Using optB88-vdW in Quantum ESPRESSO 7.5, I calculate the density of states near the Fermi level of 11 crystals that contain nitrogen one by one until one comes to 0.432 states/eV per atom, within 0.010 states/eV per atom. I took crystal structures that had already been relaxed with PBE.

Below is the mean atomic mass of all candidates, known before the search.

```
candidate         mean atomic mass (u)
MoN (NiAs type)                   55.0
Zr2Hf3N5 (R-3m)                   78.8
In5Sb3N2 (I-4m2)                  96.7
TiMoN2 (R-3m)                     43.0
ZrHfCN (P3m1)                     73.9
TaN (NiAs type)                   97.5
TiN (rock salt)                   30.9
NbN (NiAs type)                   53.5
Hf2CN (P4/mmm)                    95.7
ZrMoN2 (R-3m)                     53.8
GaInAsN (R3m)                     68.4
```

Among crystals that contain nitrogen, earlier results show that a higher mean atomic mass mostly comes with a lower density of states near the Fermi level. So I use the mean atomic mass to decide which candidate to try.

For Zr2Hf3N5, the first candidate, I get a density of states near the Fermi level of 0.337 states/eV per atom.

Too low. The next candidate should have a lower mean atomic mass, so I pick GaInAsN (68.4 u), which gives 0.301 states/eV per atom.

The result for GaInAsN moved away from the target, against the rule of thumb, so mean atomic mass is not all that counts. I continue the search. I need a higher value, so I go to a crystal with a lower mean atomic mass. For NbN, with 53.5 u, I get 0.202 states/eV per atom.

Against the rule of thumb, NbN takes me further from the target. The mean atomic mass alone does not decide the result, and I go on. I need a higher value, so I go to a crystal with a lower mean atomic mass. For TiN, with 30.9 u, I get 0.432 states/eV per atom.

TiN meets the target with 0.432 states/eV per atom, after four runs.